This search covers 8 sheets that contain bismuth. The aim is an ionisation energy of 5.92 eV, with a tolerance of 0.03 eV, and the ionisation energy is computed with LDA in PySCF for one candidate at a time. We did not relax the structures with the same method. They had been relaxed with PBE+D3(BJ) before these calculations. Previous calculations supply the band gap of each candidate. They are summarised in the following table.

| candidate | form | band gap (eV) |
|---|---|---|
| BiI3 | single layer | 2.433 |
| Bi2Te2Se | parallel, Te over Se | 0.494 |
| BiSb3Te2Se4 | single layer | 0.802 |
| BiSbTeSe2 | parallel, Se over Sb | 0.601 |
| Bi4AsTe4Cl | single layer | 0.214 |
| Bi4Te3S3 | single layer | 0.433 |
| BiSbTe2Se | 2 layers | 0.425 |
| Bi2S3 | 2 layers | 1.163 |

A useful guide comes from earlier results for sheets that contain bismuth: where the band gap is larger, the ionisation energy is mostly higher as well.

A first run for Bi4Te3S3 yields 5.75 eV. Since the value is too low, we picked BiSb3Te2Se4, which has a larger band gap of 0.802 eV. The result is 5.66 eV. For BiSb3Te2Se4 the value went the wrong way, which shows that the band gap alone does not decide the outcome. Since the value is too low, we picked Bi2S3, which has a larger band gap of 1.163 eV. The result is 5.91 eV. That matches the target of 5.92 eV within the tolerance, and the search ends after three runs.